### Which crystal fits? A target effective hole mass among crystals of four elements

The task is to find a crystal among 11 crystals of four elements whose effective hole mass is 1.006 mₑ. A deviation of 0.070 mₑ is allowed. We calculate one candidate after another with PBE in GPAW. These calculations start from structures relaxed with PBEsol.

The table below lists the minimum direct gap of each candidate from earlier calculations.

| candidate | structure | minimum direct gap (eV) |
|---|---|---|
| Pb4TeSe2S | P3m1 | 0.95 |
| Cs2ScTlCl6 | Fm-3m | 3.29 |
| Si2As3PO14 | P1 | 2.79 |
| ZnCd3Se2S2 | Cmm2 | 0.97 |
| LuAlGa2O6 | R3 | 3.35 |
| Mg3Zn2CdSe6 | P31m | 1.59 |
| LaYAl2O6 | Fm-3m | 3.15 |
| MgZnSeS | P3m1 | 2.05 |
| Ga4SbAsP2 | I-4 | 0.81 |
| HfSi2GeO8 | I-4m2 | 1.61 |
| Cs2SeI3Br3 | R3m | 1.34 |

Earlier results for crystals of four elements show a trend. Those with a larger minimum direct gap mostly have a larger effective hole mass. We use this to choose the next candidate.

1. We start with HfSi2GeO8. The result is 1.997 mₑ.
2. The result is above the target. The next candidate should have a smaller minimum direct gap. We take Ga4SbAsP2, whose minimum direct gap is 0.81 eV. It gives 0.158 mₑ.
3. Draw a straight line through the last two points. It meets the target at a minimum direct gap of about 1.18 eV. We take Cs2SeI3Br3, with 1.34 eV, which gives 1.053 mₑ.

The result is close enough to the target. This crystal is the answer.